The task is to pick, from 12 crystals that contain tungsten, a crystal with a maximum atomic spin moment of 0.84 μB within 0.10 μB. We calculate the maximum atomic spin moment with WC in SIESTA, one candidate at a time. The table below lists the mean nearest-neighbour distance of each candidate, taken from earlier calculations.

<table>
<tr><th>candidate</th><th>mean nearest-neighbour distance (Å)</th></tr>
<tr><td>CoCuW6 (Pm-3)</td><td>2.5120</td></tr>
<tr><td>Ti2VWO8 (Cmmm)</td><td>1.9362</td></tr>
<tr><td>MnWO4 (P2/c)</td><td>1.8970</td></tr>
<tr><td>TiV2WO8 (Pm)</td><td>1.9115</td></tr>
<tr><td>HfFe2W (P4/mmm)</td><td>2.6083</td></tr>
<tr><td>NiWO4 (P2/c)</td><td>1.8870</td></tr>
<tr><td>VWO4 (Cmmm)</td><td>1.9446</td></tr>
<tr><td>CoW (CsCl type)</td><td>2.5812</td></tr>
<tr><td>VW3O8 (Cmmm)</td><td>1.9549</td></tr>
<tr><td>Hf2VWO8 (Cmmm)</td><td>1.9787</td></tr>
<tr><td>FeWO4 (P2/c)</td><td>1.8974</td></tr>
<tr><td>Zr2VWO8 (Cmmm)</td><td>1.9793</td></tr>
</table>

For crystals that contain tungsten, a larger mean nearest-neighbour distance mostly goes with a smaller maximum atomic spin moment, as earlier results show. We use this to choose among the candidates. We begin with NiWO4, which gives 1.53 μB. Being above the target, this points to a larger mean nearest-neighbour distance, so we try Zr2VWO8 at 1.9793 Å. It yields 2.12 μB. The result for Zr2VWO8 moved away from the target, against the rule of thumb, so the mean nearest-neighbour distance is evidently not all that matters. Being above the target, this points to a larger mean nearest-neighbour distance, so we try CoCuW6 at 2.5120 Å. It yields 0.83 μB. That settles the search: this crystal is the one that was looked for.